### Searching over the pressure to reach a target transverse speed of sound for MgO (rock salt)

In this example we wanted to know at which pressure the transverse speed of sound of MgO (rock salt) reached 6.20 km/s, within 0.01 km/s. We answered this with PBEsol calculations in Quantum ESPRESSO 7.5. We restricted ourselves to 0, 3, 6 and 9 GPa, because no calculations could be carried out at any other setting.

Our first run was at 3 GPa. It gave 6.02 km/s. That was too low. To learn which way the value changed, we ran a second calculation at 0 GPa, which gave 5.92 km/s.

We drew a straight line through the last two results. It crossed the target at about 8.4 GPa, so we ran the nearest available setting, 9 GPa, and got 6.20 km/s. That result fell within the tolerance of the target, and we ended the search after three runs.